## Solving for thickness of a film with (001) faces at a prescribed mean nearest-neighbour distance of ScN (rock salt)

Question: at which thickness of a film with (001) faces does the mean nearest-neighbour distance of ScN (rock salt) reach 2.210 Å, within 0.001 Å? Answered by calculations with PET-MAD-S 1.6+D3(BJ) in UPET. Restriction: the setting is limited to 6.8, 11.3, 15.8 and 20.3 Å.

First result, at 15.8 Å, is 2.206 Å.

The result falls short of the target. To find the direction, a second run is made at 6.8 Å, giving 2.197 Å.

Wrong direction. Next run on the other side, at 20.3 Å: 2.210 Å.

The target is 2.210 Å, and this result is within the tolerance. Total: three runs.